## Finding the biaxial strain in the (111) plane that gives Li2Se (antifluorite) a chosen minimum direct gap

This part searches for a value of the biaxial strain in the (111) plane that brings the minimum direct gap of Li2Se (antifluorite) to 3.579 eV. Results within 0.020 eV count as a match. The method is PBE+D3(BJ), and the program is Quantum ESPRESSO 7.5. The calculations can only be done at -2, -1, 0, +1 and +2 %.

A first run is made at 0 %. It gives 3.703 eV.

The result is above the target. With only one run, the direction is not yet known. A second run at -2 % gives 3.769 eV.

The last change took the value further from the target. The next setting, +1 %, lies in the opposite direction. It gives 3.583 eV.

The target of 3.579 eV is met within the tolerance. The search took three runs.

The next table summarizes the runs. Each row is one run, in the order it was made.

| strain (%) | minimum direct gap (eV) |
|---|---|
| 0 | 3.703 |
| -2 | 3.769 |
| 1 | 3.583 |